For CoPSe3 (R-3), the pressure is adjusted until the lattice parameter a comes to 6.116 Å, within 0.005 Å. The lattice parameter a is calculated with r2SCAN+rVV10 in VASP 6.6.1. Runs are available only at 0, 2, 4 and 8 GPa.

Run one is at 0 GPa and gives 6.164 Å. The last result was too high. The next setting was chosen on the side indicated by a known effect. That effect is that pressure usually shortens the lattice parameters. With 2 GPa, the value is 6.137 Å.

A linear estimate from the last two runs puts the target near 3.6 GPa. The closest setting is 4 GPa, which gives 6.113 Å. The target of 6.116 Å is reached within the tolerance. The search ends here after three runs.